We look for an elastic constant C44 of 39.36 GPa, within 1.00 GPa, among 8 crystals of space group I4_1/amd, calculating one candidate at a time with PBE in the unnamed code.

Here is the volume per atom of each candidate, as found in earlier calculations.

| candidate | volume per atom (Å³) |
|---|---|
| ZrO2 | 14.6 |
| CeSnO4 | 15.5 |
| SnO2 | 14.2 |
| SrWO4 | 17.4 |
| HfSiO4 | 11.1 |
| WPbO4 | 18.0 |
| TiO2 | 11.7 |
| CaWO4 | 15.5 |

We can use a trend from earlier results: in crystals of space group I4_1/amd, a larger volume per atom usually comes with a lower elastic constant C44.

1. First comes WPbO4: 14.92 GPa.
2. Since the value is too low, the next candidate has a smaller volume per atom: CeSnO4 with 15.5 Å³, giving 39.38 GPa.

This is the crystal we were looking for.